## Matching a volume per atom within crystals of four elements

The goal is to find, among 13 crystals of four elements, one with a volume per atom of 27.81 Å³ ± 0.70 Å³. Each candidate is calculated with PBE in VASP.

The table below lists the known mean atomic mass for every candidate.

```
candidate           mean atomic mass (u)
TaNb2VC4 (R3m)                        58
Na4Hg2SbAs (Amm2)                     86
ZrHfSi2O8 (P2)                        38
BaBPF10 (P-62m)                       28
ZnCdHgSe3 (Cm)                       103
Mg2VIr5C2 (P4/mbm)                   108
Hf2Ta4WC7 (Cm)                        96
VFeNiSi (I-4m2)                       48
BaTiH2Se2 (Pmm2)                      58
Ta2V2Ni2B (I-4m2)                     85
MgZn2Cd2Te5 (C2/m)                   102
Pb4Te2SeS (P2/m)                     149
YVCoAg (Amm2)                         77
```

Among crystals of four elements, a higher mean atomic mass has mostly gone with a larger volume per atom in earlier results. The search uses this to pick candidates.

Starting with BaBPF10, we obtain a volume per atom of 15.53 Å³. The result is below the target. We move to a higher mean atomic mass and try Ta2V2Ni2B (85 u), which gives 13.24 Å³. This runs against the rule of thumb. The result for Ta2V2Ni2B lies further from the target, so the mean atomic mass does not tell the whole story. Since the value is too low, we choose Pb4Te2SeS, whose mean atomic mass is higher at 149 u. The result is 31.83 Å³. The result is above the target. We move to a lower mean atomic mass and try ZnCdHgSe3 (103 u), which gives 27.88 Å³. This crystal matches the target of 27.81 Å³, and the search ends after four runs.